Goal: find the pressure at which the density of SrSnS3 (R3m) is 4.202 g/cm³, give or take 0.020 g/cm³. The calculations are done with PBE in Quantum ESPRESSO. Only a fixed set of settings is available for runs, namely 0, 1, 2 and 3 GPa.

At 0 GPa, the first calculation gives 4.074 g/cm³. We know that pressure raises the density. With the current value too low, that points toward 2 GPa, which comes out at 4.235 g/cm³. We now know the target is somewhere between 0 GPa and 2 GPa. A run at 1 GPa gives 4.158 g/cm³. The search ends without a match. The target of 4.202 g/cm³ lies between the results for 1 GPa and 2 GPa, which are neighbouring settings, but neither result is within the tolerance. The closest is 2 GPa with 4.235 g/cm³. A straight line between the two results would reach the target at about 1.6 GPa.